## Density of Si5GeC4 (I-4) as a function of biaxial strain in the (001) plane

This section finds, by rev-vdW-DF2 calculations in CP2K, the biaxial strain in the (001) plane at which the density of Si5GeC4 (I-4) comes within 0.01 g/cm³ of 3.57 g/cm³. Calculations are available only at -1, -0.5, 0, +0.5 and +1 %.

Starting at 0 %, the value obtained is 3.55 g/cm³. The result is too low. The next setting, −1 %, was taken on the side indicated by the fact that stretching a crystal usually lowers its density. It gave 3.60 g/cm³. The straight line through the previous two results meets the target at roughly −0.40 %, so the next run is at −0.5 %, the closest setting available. It gives 3.57 g/cm³. This satisfies the tolerance for the target value 3.57 g/cm³, and the search ends after three runs.